Which biaxial strain in the (0001) plane gives Ge7Sn (P3m1) a mean nearest-neighbour distance of 2.4809 Å, within 0.0010 Å? Runs with LDA in the unnamed code are used to find it. Runs are available only at 0, +1, +2 and +3 %.

At 0 %, the first run gives 2.4604 Å. The last result was too low. The next setting was chosen on the side indicated by a known effect. That effect is that stretching a crystal usually moves its atoms apart. With +1 %, the value is 2.4668 Å. From a straight line through the last two runs, the target lies at about +3.2 %. At +3 %, the nearest setting, the result is 2.4804 Å. The search finished after three runs. The last result is within the tolerance.

The following table gives every run from the text above. The rows follow the order of the runs.

```json
[
  {"strain (%)": 0, "mean nearest-neighbour distance (Å)": 2.4604},
  {"strain (%)": 1, "mean nearest-neighbour distance (Å)": 2.4668},
  {"strain (%)": 3, "mean nearest-neighbour distance (Å)": 2.4804}
]
```